**Finding the right strain along [001] under uniaxial stress for a chosen volume per atom in Ba2ZrTiO6 (P4/mmm)**

The goal is a volume per atom of 13.76 Å³ for Ba2ZrTiO6 (P4/mmm), give or take 0.01 Å³. The question is what strain along [001] under uniaxial stress gets there. We use rigid-ion Morse calculations in LAMMPS to find out. Runs were possible at a fixed set of settings only. These were -1.6, -0.8, 0, +0.8 and +1.6 %.

A first calculation at +1.6 % gives 13.88 Å³.

The search tries 0 % next and gets 13.77 Å³. The reason for this choice is simple. The value was too high, and stretching a crystal usually gives it more volume.

This is close enough to the target of 13.76 Å³. The search stops after two runs.